### Steering GeSnSe2S2 (single layer) towards a target minimum direct gap through the strain along a shortest lattice vector under uniaxial stress

The aim here is to find the strain along a shortest lattice vector under uniaxial stress at which GeSnSe2S2 (single layer) has a minimum direct gap of 0.344 eV, give or take 0.006 eV, using calculations with PBEsol in SIESTA 5.4.2. Only certain settings are open to the calculations here, namely -2, -1, 0, +1 and +2 %.

We begin at 0 %, which yields 0.386 eV. That is too high, and a single run does not show which way to go, so a second is made at +1 %. It gives 0.420 eV. A straight line through the last two runs reaches the target at about -1.2 %. The nearest available setting is -1 %, which gives 0.356 eV. We are heading the right way but have not gone far enough, so -2 % comes next. It gives 0.325 eV. Neither -2 % nor -1 % will do, although the target of 0.344 eV sits between their results. These are neighbouring settings, so nothing in between is available. The best that can be offered is -1 %, at 0.356 eV, while a linear estimate places the ideal setting near -1.4 %.

The table below lists every calculation described above, in the order in which it was carried out.

| strain (%) | minimum direct gap (eV) |
|---|---|
| 0 | 0.386 |
| 1 | 0.420 |
| -1 | 0.356 |
| -2 | 0.325 |